Target: Debye temperature of 318.7 K (tolerance 9.0 K). Candidates: 9 elemental crystals. Method: PBE+D3(BJ), GPAW, one candidate per run.

Earlier calculations give the following volume per atom for each candidate.

```
candidate,structure,volume per atom (Å³)
Au,fcc,17.50
Se,P3_121,24.19
As,Pm-3m,19.44
Al,fcc,15.82
S,P3_121,23.48
Te,P3_121,31.72
Te,Pm-3m,31.11
Cu,fcc,11.42
Ag,fcc,16.87
```

Trend used for selection, valid for elemental crystals: a larger volume per atom usually goes with a lower Debye temperature, according to earlier results. First calculated: Cu, with a Debye temperature of 381.1 K. The result exceeds the target. The next choice, Al, has a larger volume per atom of 15.82 Å³ and gives 497.1 K. For Al, the deviation from the target increased despite the trend in volume per atom. The rule of thumb does not hold in every case. Since the value is above the target, Se is chosen for its larger volume per atom (24.19 Å³). Result: 219.0 K. A straight line through the last two results puts the target at a volume per atom of about 21.19 Å³. Of the candidates left, As comes nearest, at 19.44 Å³, and it gives 321.7 K. Search complete: this crystal meets 318.7 K.